# SnS2 (Fd-3m): setting the Young's modulus by adjusting the share of S replaced by Se

You wanted to know what share of S replaced by Se brings the Young's modulus of SnS2 (Fd-3m) to 46.8 GPa, give or take 0.7 GPa. I ran PBE calculations in the unnamed plane-wave code to find out. We can run at 0, 25, 62.5, 75 and 100 %, but not at anything in between or beyond those.

Starting at 25 %, I obtained 57.4 GPa.
That is above the target. To see which way the value moves, a second run was needed, and at 75 % it gave 50.5 GPa.
The change was in the right direction, only too small. The next run, further on at 100 %, gave 47.2 GPa.
That falls within the tolerance, so no further runs were needed.